For Si3Ge4Sn (R3m), the goal is a mean nearest-neighbour distance of 2.439 Å, with a tolerance of 0.001 Å. The setting to vary is the biaxial strain in the (0001) plane, and each run is a PBE calculation in VASP 6.6.1. The available runs cover -2.25, -1.5, -0.75 and 0 % and nothing in between.

The search opens at 0 %, where the result is 2.447 Å. It is known that stretching a crystal usually moves its atoms apart. With the current value too high, the search moves to -0.75 % and obtains 2.443 Å.

A linear estimate based on the last two runs lands at about -1.50 %, so the next run uses -1.5 %, the nearest available setting. It gives 2.439 Å. This lies close enough to the target to end the search.

Here are all the runs from this search, in the order they were carried out.

```
strain (%),mean nearest-neighbour distance (Å)
0,2.447
-0.75,2.443
-1.5,2.439
```